We ask at which biaxial strain in the (0001) plane the mean nearest-neighbour distance of Al2S3 (R-3c) reaches 2.37 Å, within 0.01 Å. We answer this with PBE calculations in VASP. Calculations are available only at -3, -1.5, 0, +1.5 and +3 %.

The initial setting is 0 %. It yields 2.39 Å. The result to date is too high. The next step follows from the fact that stretching a crystal usually moves its atoms apart. Setting -3 % gives 2.35 Å.

Fitting a straight line to the last two points gives roughly -1.5 %. The nearest setting we can use is -1.5 %. It returns 2.37 Å. This agrees with the target within the tolerance, and the search ends.